## Finding a crystal with a target volume per atom among crystals of space group P4/mmm

Which of 15 crystals of space group P4/mmm has a volume per atom of 21.519 Å³, within 0.500 Å³? We answer this by calculating the volume per atom with RPBE in GPAW, one candidate after the other. The following table gives the known mean atomic mass of each candidate.

\begin{tabular}{lr}
\hline
candidate & mean atomic mass (u) \\
\hline
TiVC2 & 30.7 \\
FeSi2 & 37.3 \\
Al2Cu & 39.2 \\
GeSiC2 & 31.2 \\
Sr2HfSnO6 & 56.8 \\
FeSn2 & 97.8 \\
Al2NiRh & 53.9 \\
AlSb & 74.4 \\
K2TaNbO6 & 44.8 \\
TaWSi4 & 79.5 \\
Ga2Fe & 65.1 \\
NbVC2 & 42.0 \\
AlGaNi2 & 53.5 \\
Co2Cu & 60.5 \\
InSb & 118.3 \\
\hline
\end{tabular}

Among crystals of space group P4/mmm, a higher mean atomic mass has mostly gone with a larger volume per atom in earlier results, and the search uses this to choose the next candidate.

First up is Co2Cu, with a result of 14.269 Å³. Since the value is too low, we pick FeSn2, whose mean atomic mass is higher at 97.8 u. The calculation gives 21.345 Å³. That settles it after two runs: this crystal is the one we were looking for.